We search for the biaxial strain in the (010) plane that brings the Fermi velocity of TiTaRe2 (Pmmm) to 6.15 ×10⁵ m/s, with a tolerance of 0.01 ×10⁵ m/s. Each run uses PBE in GPAW 26.7.0. Before the calculations, each structure was relaxed using PBEsol. The calculations can be set up for the following settings and no others: -1, 0, +1 and +2 %.

At 0 %, the first calculation yields 6.13 ×10⁵ m/s. Since the value is too low and the direction is unknown, we try +2 %. This gives 6.07 ×10⁵ m/s. Fitting a straight line to the last two results puts the target near -0.7 %. The run at -1 %, the nearest setting, gives 6.16 ×10⁵ m/s. The result lies within the tolerance, and the target of 6.15 ×10⁵ m/s is met after three runs.